For CeO2 (fluorite), the question is which biaxial strain in the (001) plane brings the density to 7.23 g/cm³ within 0.01 g/cm³. Calculations with r2SCAN in GPAW were used to find out. In practice, runs were possible at the following settings and no others: -1.5, -0.75, 0, +0.75 and +1.5 %.

I started at 0 %, which gives 7.09 g/cm³. It is known that stretching a crystal usually lowers its density. As the result up to this point was too low, this pointed towards -0.75 %, which gave 7.16 g/cm³.

A straight line through the last two runs reaches the target at about -1.50 %. The nearest available setting is -1.5 %, which gives 7.24 g/cm³. As this falls within the tolerance, no further runs were needed.

The table below lists all of the runs described above, in the order in which they were carried out.

| strain (%) | density (g/cm³) |
|---|---|
| 0 | 7.09 |
| -0.75 | 7.16 |
| -1.5 | 7.24 |